# Screening crystals of space group I4mm for a required maximum zone-centre phonon frequency without LO shift

The task is to find which of 10 crystals of space group I4mm has a maximum zone-centre phonon frequency without LO shift of 167 cm⁻¹, within 20 cm⁻¹. The maximum zone-centre phonon frequency without LO shift is computed with MACE-MPA-0 in MACE 0.3.16, one candidate at a time.

The mean nearest-neighbour distances of the candidates, known from earlier calculations, are as follows:

```
candidate   mean nearest-neighbour distance (Å)
Nb2VCN2                                    2.11
In2Ni3Au                                   2.56
BaPdSiGe2                                  2.72
Ba3ZrHfO7                                  2.28
LaCeTeO2                                   2.60
YSc3Al3N7                                  2.06
CaLaScO4                                   2.12
CoNiMo                                     2.54
HfWSi                                      2.72
InCu2Au2Sb                                 2.73
```

For crystals of space group I4mm, previous results indicate that the maximum zone-centre phonon frequency without LO shift mostly falls as the mean nearest-neighbour distance rises: a larger mean nearest-neighbour distance tends to mean a lower maximum zone-centre phonon frequency without LO shift. The choice of candidate follows this trend. The first candidate is Ba3ZrHfO7, and its maximum zone-centre phonon frequency without LO shift comes out at 680 cm⁻¹. That is above the target, so the next candidate should have a larger mean nearest-neighbour distance: BaPdSiGe2, whose mean nearest-neighbour distance is 2.72 Å. It gives 256 cm⁻¹. Since the value is too high, the next choice is InCu2Au2Sb, whose mean nearest-neighbour distance of 2.73 Å is larger. It yields 157 cm⁻¹. This is close enough to the target, and the search among the candidates ends here after three runs.